The task is to find the biaxial strain in the (001) plane at which MnCoNi2 (Pmmm) has a Fermi velocity of 2.17 ×10⁵ m/s, within 0.01 ×10⁵ m/s. The runs use PW91 in FLEUR. The crystal structures were relaxed beforehand with another method, PBEsol. Runs can be done only at -2.4, -1.6, -0.8 and 0 %.

A first calculation at 0 % yields 2.25 ×10⁵ m/s.

At the outermost setting the value was already too high. The remaining settings therefore all lie on one side, and -1.6 % comes next, giving 2.09 ×10⁵ m/s.

From the last two runs, a linear estimate gives about -0.80 %. Of the settings available, -0.8 % is nearest: 2.17 ×10⁵ m/s.

This is within the tolerance, so the search ends here.